Given 10 crystals of space group P-3m1, we look for one whose volume per atom equals 32.9 Å³ within 0.7 Å³, calculating candidates one by one with LDA in Quantum ESPRESSO 7.5. Each candidate's mean atomic mass, known in advance, is given below.

```
candidate   mean atomic mass (u)
GeSn                       95.67
Ba3ZnCd2                  117.03
TiMoC2                     41.96
Sr3Ti2PbO9                 47.32
AlGa2Co2                   56.86
AlIn2P3                    58.26
Zr4Al2CN                   55.61
AlIn2As3                   80.23
AlIn2N3                    49.77
Zr2HfN3                    67.16
```

For crystals of space group P-3m1, earlier results indicate that the volume per atom is mostly larger where the mean atomic mass is higher. The choice of candidates follows this trend.

The first candidate is GeSn. Its volume per atom comes out as 27.7 Å³. This is too low, so a crystal with a higher mean atomic mass is tried next: Ba3ZnCd2, whose mean atomic mass is 117.03 u. It gives 32.8 Å³. The search therefore ends with this crystal.